Tuning the Poisson's ratio of LiCu2Si (Heusler) by pressure

The aim was to find the pressure at which LiCu2Si (Heusler) has a Poisson's ratio of 0.3073, to within 0.0010, using PET-OMAD-S calculations in UPET. The available runs are restricted to 0, 5, 10, 15 and 20 GPa, and intermediate settings were not computed.

We started at 0 GPa, which gives 0.3003. With the first run at an extreme setting giving too low a value, there was only one way to go, and 5 GPa was run next, giving 0.3076. This is within the tolerance, which ends the search after two runs. To reach exactly 0.3073, the interpolated setting would be about 4.79 GPa.